Exercise: which of 14 crystals that contain carbon has a density of 5.72 g/cm³, within 0.40 g/cm³? The density is calculated with PET-MAD-S 1.6 in UPET 0.3.1, one candidate at a time.

The table lists the known mean atomic mass of each candidate.

| candidate | mean atomic mass (u) |
|---|---|
| HfTaMoC3 (C2/c) | 82 |
| VWC (I-4m2) | 82 |
| HfSi7C8 (P3m1) | 29 |
| ZrHfC2 (P-6m2) | 73 |
| BaPd2TeC (P4mm) | 98 |
| TaWCN (Cm) | 98 |
| Ga5Tl3C6 (Pm) | 74 |
| Zr5C2N3 (C2/m) | 52 |
| TiNbCN (P4/mmm) | 42 |
| W6C5 (C2/m) | 106 |
| TiV2C3 (Immm) | 31 |
| Ti5CN4 (R-3m) | 31 |
| TaW2Mo3C6 (P3m1) | 76 |
| Ti4MoC5 (R-3m) | 35 |

What do earlier results tell us? For crystals that contain carbon, the density is mostly higher when the mean atomic mass is higher. We pick candidates with this in mind.

First we calculate BaPd2TeC. This gives 7.62 g/cm³. This is too high. So we pick a crystal with a lower mean atomic mass: VWC, with 82 u. It gives 11.66 g/cm³. The value for VWC went away from the target. The mean atomic mass is clearly not the only factor. The search continues. We are too high. A crystal with a lower mean atomic mass should help. Ti4MoC5 has 35 u and gives 5.64 g/cm³. This crystal is the one we were looking for.